# Matching a target longitudinal speed of sound within a set of crystals that contain cobalt

Here the search is over 10 crystals that contain cobalt for a longitudinal speed of sound of 6.05 km/s, allowing 0.04 km/s. The calculations are done one at a time with SevenNet-l3i5 in SevenNet.

Earlier calculations give the mean nearest-neighbour distance for every candidate, listed below.

```
candidate,mean nearest-neighbour distance (Å)
Co3Ni5 (P2/m),2.462
MnFeCo3Ni3 (P-4m2),2.473
Nb2CoNiSi2 (R-3m),2.387
VCo2PdSi2 (P2_1/m),2.342
Co2NiMoSi8 (R3m),2.323
MnFe2CoB2 (Cmm2),2.127
Co3Ni7PdPt (Pmmm),2.488
Co4NiCu2Pt (P2/m),2.506
InCoAu2Bi (P3m1),2.763
CoCuRu2 (Pmmm),2.583
```

Earlier results for crystals that contain cobalt suggest that a larger mean nearest-neighbour distance usually goes with a lower longitudinal speed of sound, and we use that to guide the choice. The first candidate is Co4NiCu2Pt, with a longitudinal speed of sound of 5.28 km/s. That is too low, so the next candidate should have a smaller mean nearest-neighbour distance: Nb2CoNiSi2, with 2.387 Å. It gives 6.01 km/s. This crystal matches the target within tolerance, which ends the search.